At which pressure does the lattice parameter c of ZrNbPb2O6 (P4/mmm) reach 4.06 Å, within 0.01 Å? I answer this question with r2SCAN calculations in VASP. The settings at which I am able to carry out runs are 0, 4, 8 and 12 GPa.

At 12 GPa the calculation gives 4.03 Å.

My result is too low at this point. Since pressure usually shortens the lattice parameters, the next setting should be 8 GPa. It gives 4.06 Å. This result lies within the tolerance of the target value, so no further run is needed.